**The pressure at which PbTiO3 (cubic perovskite) reaches a target minimum direct gap**

We ask at which pressure the minimum direct gap of PbTiO3 (cubic perovskite) reaches 1.52 eV, within 0.01 eV. We answer this with PBEsol calculations in ABINIT. Calculations are available only at 0, 2.5, 5 and 10 GPa.

The first run, at 0 GPa, gives 1.61 eV. At the edge of the available range, the first setting gives a value above the target. The search is thus restricted to one side. Setting 5 GPa is tried next and yields 1.57 eV.

The last two runs define a straight line. This line meets the target at about 11.2 GPa. We use 10 GPa, the nearest available setting, and obtain 1.53 eV. This agrees with the target within the tolerance, and the search ends.

A complete list of runs, in order of execution, follows.

```
pressure (GPa),minimum direct gap (eV)
0,1.61
5,1.57
10,1.53
```